# Matching the volume per atom of CoNiSi2 (Pmc2_1) to a goal through the pressure

Using MACE-MPA-0 in MACE 0.3.16, we look for the pressure that brings the volume per atom of CoNiSi2 (Pmc2_1) to 11.51 Å³, with a tolerance of 0.03 Å³. The available settings are limited to 0, 3, 6, 9 and 12 GPa.

At 9 GPa, the first calculation yields 11.33 Å³.

Our current value is too low, and pressure lowers the volume per atom. The search therefore moves to 6 GPa, which gives 11.50 Å³.

The result is close enough to the target, so we are done after two runs.